This search looked among 10 crystals that contain vanadium for one with a maximum atomic spin moment of 0.999 μB, within 0.030 μB. Candidates were calculated one after another using r2SCAN in GPAW 26.7.0. The crystal structures had been relaxed with PBE+D3(BJ) before these calculations.

Before the search, the density of states near the Fermi level of each candidate was already known from earlier calculations:

| candidate | structure | DOS within 0.2 eV of the Fermi level (states/eV per atom) |
|---|---|---|
| NbVTeS3 | P3m1 | 0.39 |
| V2AsPS6 | Cm | 0.48 |
| NbVSe4 | P-6m2 | 0.45 |
| VAsBr | P3m1 | 0.51 |
| VMoS4 | P-6m2 | 0.14 |
| VMoSeS3 | P3m1 | 0.18 |
| VSn2Se4S2 | C2/m | 0.44 |
| VSbTe4 | P-6m2 | 0.38 |
| VSeS | P-6m2 | 0.24 |
| VInTe4 | P2/m | 0.65 |

Among crystals that contain vanadium, a higher density of states near the Fermi level mostly went with a larger maximum atomic spin moment in earlier results, and the search made use of this.

1. The first candidate was NbVSe4, with a maximum atomic spin moment of 1.089 μB.
2. This was too high, so a crystal with a lower density of states near the Fermi level came next: VSbTe4, with a density of states near the Fermi level of 0.38 states/eV per atom. It gave 1.272 μB.
3. For VSbTe4, the value moved the wrong way despite the rule of thumb, which showed that the density of states near the Fermi level was not the only factor. The search was continued. To bring the value down, a lower density of states near the Fermi level was needed. VSeS, with a density of states near the Fermi level of 0.24 states/eV per atom, came next and gave 0.988 μB.

This crystal satisfied the target within the tolerance, and no further candidates were checked.